Which of 12 crystals of three elements has a band gap of 3.3 eV, to within 0.1 eV? To answer this, candidates are calculated one after another with r2SCAN+rVV10, using VASP 6.6.1. The geometries were not relaxed in the present calculations. They had been relaxed earlier with r2SCAN.

The mean atomic mass of each candidate is already known and is listed in the following table.

| candidate | mean atomic mass (u) |
|---|---|
| SnSiO4 (P2_12_12) | 35.1 |
| CsPbBr3 (Pnma) | 116.0 |
| RuBiO3 (R3c) | 71.6 |
| TiVGe (P-62m) | 57.1 |
| In2Ni3Cu3 (Pmm2) | 74.5 |
| BiVO4 (I4_1/amd) | 54.0 |
| SnCN2 (R-3m) | 39.7 |
| SnPb3Te4 (P4/mmm) | 156.3 |
| K2CO3 (C2/c) | 23.0 |
| NaPbSb (P4/nmm) | 117.3 |
| TlBS3 (P2_1/c) | 62.3 |
| Pd3Pb2Se2 (R-3m) | 127.4 |

Among crystals of three elements, earlier results indicate that a higher mean atomic mass mostly goes with a smaller band gap. The selection of candidates is guided accordingly.

The first candidate is SnCN2, whose band gap comes out as 0.5 eV. The result lies below the target. Accordingly, K2CO3 was selected, whose mean atomic mass of 23.0 u is lower. Its calculation yielded 4.5 eV. A straight line through the last two results places the target at a mean atomic mass of about 28.0 u. Of the remaining candidates, SnSiO4 comes nearest, at 35.1 u, and it gave 3.3 eV. This crystal is therefore the one sought, and the search is concluded after three runs.